**Finding the pressure that gives LaFeO3 (R-3c) a chosen volume per atom**

The aim is to find the pressure giving LaFeO3 (R-3c) a volume per atom of 11.66 Å³, accurate to 0.02 Å³. Each run is a PBEsol calculation in VASP. We can run calculations at 0, 2, 4 and 6 GPa and at no other settings.

A first calculation at 0 GPa yields 11.80 Å³.

The current value is too high. It is known that pressure lowers the volume per atom, so 4 GPa is the sensible next step. The run at 4 GPa gives 11.55 Å³.

The linear estimate based on the last two results is about 2.2 GPa, so the next run is at 2 GPa, the nearest available setting. It gives 11.67 Å³.

The result lies within the tolerance, which ends the search after three runs.